Among 16 crystals that contain bismuth, the question is which has a maximum zone-centre phonon frequency without LO shift of 773 cm⁻¹, within 30 cm⁻¹. To answer it, candidates are calculated in turn with PBEsol in the unnamed code. Before the search begins, the mean atomic mass is already available for every candidate, as shown below.

```
candidate    structure  mean atomic mass (u)
BaBi             P-6m2                173.16
RbKBi2F8          P2/m                 57.88
In4BiSb3         P-43m                129.19
YBiO4             C2/c                 60.31
LiBiO3            R-3c                 52.78
BiSbO4           P-4m2                 65.79
NbBiO4          I4_1/a                 60.98
K2BiSbTe4         C2/m                114.92
Cd2BiCl            R3m                117.31
ScBiO3            R-3c                 60.39
GeBi2Te2Se2       R-3m                129.10
Ba2ScBiO6          R-3                 62.46
EuIn2Bi2         P-3m1                159.91
Ga2BiSb            R3m                117.55
Bi2SeO6           Ccce                 65.88
AlGa3Bi3As        Pmm2                117.25
```

Earlier data on crystals that contain bismuth show a tendency that helps here. Those with a higher mean atomic mass mostly have a lower maximum zone-centre phonon frequency without LO shift, and the next candidate is chosen accordingly.

We begin with EuIn2Bi2. Its maximum zone-centre phonon frequency without LO shift comes out as 117 cm⁻¹. The result falls short, and the next choice is NbBiO4, whose mean atomic mass of 60.98 u is lower. It yields 769 cm⁻¹. This crystal meets the target of 773 cm⁻¹, and the search stops after two runs.